The objective was an effective electron mass of 0.298 mₑ, within 0.020 mₑ, from one of 9 crystals of three elements. Candidates were calculated one after another in GPAW with GLLB-SC. All calculations used structures previously relaxed at the PBEsol level.

The band gap of each candidate was already known from earlier calculations and is listed below.

```
candidate,band gap (eV)
ScAlN2 (R-3m),2.33
SrMgF4 (P4/nmm),11.49
Ge3SnSe8 (P-4),2.48
MgZnSe2 (Fd-3m),1.26
Zn5Te4Se (I-4),2.07
Zr3TiO8 (C222),5.49
AlGa3P4 (P-43m),2.59
Ga2AsP (Cm),1.67
CsGaSe3 (P2_1/c),3.16
```

Previous results for crystals of three elements had shown that a larger band gap was mostly accompanied by a larger effective electron mass, and the next pick was based on this.

Zn5Te4Se was calculated first. Its effective electron mass came out at 0.104 mₑ. To bring the value up, a larger band gap was needed. CsGaSe3, at 3.16 eV, was calculated and returned 0.735 mₑ. Drawing a straight line through the last two points gave a band gap of about 2.41 eV. Ge3SnSe8, with 2.48 eV, was nearest among those left and yielded 0.522 mₑ. With the result too high, the search moved to a smaller band gap: ScAlN2 (2.33 eV), which gave 0.419 mₑ. The search ended without a match. Based on the results so far and the rule that guided the search, the wanted crystal was expected to have a band gap between 2.07 eV and 2.33 eV, but none of the untried candidates fell in that range. The closest result was that of ScAlN2, at 0.419 mₑ.